### Finding the biaxial strain in the (001) plane that gives Ca3In (Fm-3m) the wanted density

The goal is a density of 3.163 g/cm³ for Ca3In (Fm-3m), within 0.004 g/cm³. We vary the biaxial strain in the (001) plane and calculate each setting with PBEsol in VASP. We can run the calculations only at -2, -1, 0, +1 and +2 %.

At 0 %, the first calculation yields 3.125 g/cm³. The current value is too low. Physics tells us that stretching a crystal usually lowers its density. On that basis we pick −2 % next and get 3.164 g/cm³. The result falls within the tolerance, and we stop after two runs.